### The biaxial strain in the (001) plane at which SnPbTe2 (Pmma) reaches a chosen density

For SnPbTe2 (Pmma), the aim was to find the biaxial strain in the (001) plane at which the density reaches 7.344 g/cm³, to within 0.005 g/cm³. The calculations were made with PBEsol in Quantum ESPRESSO 7.5. As it stands, we can compute results at -1, -0.5, 0, +0.5 and +1 % and at no other settings.

The first run, at 0 %, gave 7.394 g/cm³.

With the result too high, I relied on the fact that stretching a crystal usually lowers its density. That points towards +1 %, which gave 7.344 g/cm³.

With this result the target is met within the tolerance, after two runs.